**Searching films that contain gallium for a target electron affinity**

Among 10 films that contain gallium, I looked for one with an electron affinity of 3.85 eV, within 0.02 eV. I calculated the electron affinity with r2SCAN+D3(BJ) in GPAW 26.7.0, one candidate at a time. Before these calculations, the crystal structures were relaxed with PBEsol.

Here are the candidates with their band gap, as found in earlier calculations:

```
candidate	crystal structure	film	band gap (eV)
GaP(10-10)	wurtzite	13.3 Å	1.62
GaIn2P3(100)	I-4m2	8.1 Å	1.43
GaAgTe2(110)	I-42d	6.7 Å	1.05
Ga3InN4(010)	Cm	8.2 Å	1.55
Ga5As3P2(100)	Imm2	7.9 Å	1.36
AlGa2As3(11-20)	P3m1	4.0 Å	1.98
Al2Ga2In2Sb3As3(100)	–	8 Å, Sb at the surface	0.57
Ga3As2P(100)	I-4m2	4.0 Å	1.86
GaCuSe2(110)	I-42d	7.9 Å	1.45
GaSb(110)	zinc blende	13.0 Å	0.67
```

Among films that contain gallium, the earlier calculations mostly pair a larger band gap with a smaller electron affinity. I applied this rule only to films that contain gallium when choosing the next candidate.

1. First I calculated GaSb(110) and got 4.03 eV.
2. Too high. I picked GaAgTe2(110) next, with a larger band gap of 1.05 eV, and obtained 4.42 eV.
3. GaAgTe2(110) did not follow the rule of thumb: its result moved away from the target. So the band gap is only part of the picture, and the search continued. To bring the value down, I turned to a crystal with a larger band gap. That was AlGa2As3(11-20), at 1.98 eV, which gave 3.65 eV.
4. Following a straight line through the last two results leads to a band gap of about 1.74 eV. I ran GaP(10-10), the nearest remaining candidate at 1.62 eV, and obtained 3.85 eV.

The value is close enough to 3.85 eV, so this crystal is the one I wanted, found after four runs.